Locating the pressure at which ZnSiN2 (Pna2_1) reaches a target mean nearest-neighbour distance

The aim is to find the pressure that brings the mean nearest-neighbour distance of ZnSiN2 (Pna2_1) to 1.8275 Å, within 0.0020 Å. We answer this with PET-OMat-S in UPET. The available settings are limited to 0, 5, 10, 15 and 20 GPa.

The search begins at 15 GPa, which gives 1.7913 Å. We know that pressure usually brings the atoms closer together. As the present value is too low, the search continues with 5 GPa and obtains 1.8146 Å. A linear estimate from the last two runs places the target near −0.5 GPa. We run the closest available setting, 0 GPa, and obtain 1.8284 Å. The result meets the target of 1.8275 Å within the tolerance, so the search stops after three runs.